Calculations with PBEsol in Quantum ESPRESSO are used to determine the biaxial strain in the (001) plane at which the volume per atom of RbGaO2 (Fd-3m) comes to 18.354 Å³, within a tolerance of 0.010 Å³. A run is possible at each of -2, -1, 0, +1 and +2 %, and these are the only settings we can use.

A first calculation at 0 % returns 18.263 Å³. The result up to this point is too low. It is known that stretching a crystal usually gives it more volume, so the setting has to be shifted accordingly, and with +2 % the calculation gives 18.360 Å³. Since this is within the tolerance, no further runs are needed, and the search ends after two runs.